We searched among 13 films with (100) faces for one with a minimum direct gap of 0.5 eV, within 0.1 eV, calculating the minimum direct gap with PBEsol in VASP 6.6.1 for one candidate at a time.

For each candidate, the mean nearest-neighbour distance obtained in earlier calculations is given in the table below.

| candidate | crystal structure | film | mean nearest-neighbour distance (Å) |
|---|---|---|---|
| CaLi2SiO4(100) | I-42m | 5.0 Å | 1.78 |
| Sn2SeS(100) | Pmn2_1 | 8.2 Å | 2.62 |
| MgSiO3(100) | C2/m | 12.3 Å | 1.71 |
| CsInSe3(100) | P2_1/c | 8.0 Å | 2.72 |
| Ga2InSb3(100) | I-4m2 | 4.4 Å | 2.65 |
| Mg4CdS5(100) | I-4m2 | 8.1 Å | 2.40 |
| KCdSb(100) | P4/nmm | 7.2 Å | 3.06 |
| GaIn2Sb3(100) | I-4m2 | 9.0 Å | 2.74 |
| Sr2LiReO6(100) | I4/m | 8.3 Å | 1.95 |
| Zn5Se4S(100) | I-4m2 | 4.0 Å | 2.33 |
| BaSrTiSnO6(100) | I-4 | 8.5 Å | 2.05 |
| Ag2Se(100) | Cmcm | 4.6 Å | 2.48 |
| GaAlSb2(100) | P-4m2 | 19.6 Å | 2.65 |

Earlier results for films with (100) faces link a larger mean nearest-neighbour distance to a smaller minimum direct gap in most cases, and this tendency served as a guide in choosing among them. The first candidate, CaLi2SiO4(100), gives a minimum direct gap of 3.6 eV. The value exceeds the target, and we therefore selected CsInSe3(100), whose mean nearest-neighbour distance of 2.72 Å is larger. Its calculation gives 1.8 eV. This is above the target, so we turned to a crystal with a larger mean nearest-neighbour distance, namely KCdSb(100) (3.06 Å), which gives 0.3 eV. This is below the target, so we turned to a crystal with a smaller mean nearest-neighbour distance, namely GaIn2Sb3(100) (2.74 Å), which gives 0.5 eV. Its value matches the target of 0.5 eV within the tolerance, so this is the crystal that was sought.